Here it is shown how one of 9 crystals that contain selenium can be found with a minimum direct gap within 0.02 eV of 0.84 eV. Each calculation is made with revTPSS in VASP and covers a single candidate. The crystal structures used here had been relaxed beforehand with a different method, r2SCAN+rVV10.

The table below gives the known mean atomic mass of all candidates.

<table>
<tr><th>candidate</th><th>structure</th><th>mean atomic mass (u)</th></tr>
<tr><td>Mo4Te4Se3S</td><td>Pm</td><td>96.9</td></tr>
<tr><td>Ge2SeS</td><td>Pmn2_1</td><td>64.1</td></tr>
<tr><td>PtSnSe2S2</td><td>C2/m</td><td>89.3</td></tr>
<tr><td>Sn4TeSeS2</td><td>Pm</td><td>93.2</td></tr>
<tr><td>Ge4TeSeS2</td><td>Pm</td><td>70.2</td></tr>
<tr><td>Mo4Te4Se3S</td><td>Cm</td><td>96.9</td></tr>
<tr><td>HfPt2SnSe8</td><td>P2/m</td><td>109.9</td></tr>
<tr><td>Pb2SeS</td><td>P4/nmm</td><td>131.4</td></tr>
<tr><td>Pb4TeSeS2</td><td>Pm</td><td>137.4</td></tr>
</table>

The choice of candidates can be guided by earlier results for crystals that contain selenium. In those, the minimum direct gap was mostly smaller when the mean atomic mass was higher.

The first candidate is Mo4Te4Se3S (Cm), for which a minimum direct gap of 1.02 eV is obtained.

This result is too high, so a crystal with a higher mean atomic mass is chosen next: HfPt2SnSe8, whose mean atomic mass is 109.9 u. It gives 0.83 eV.

This crystal is therefore the one that was looked for, and the search is complete.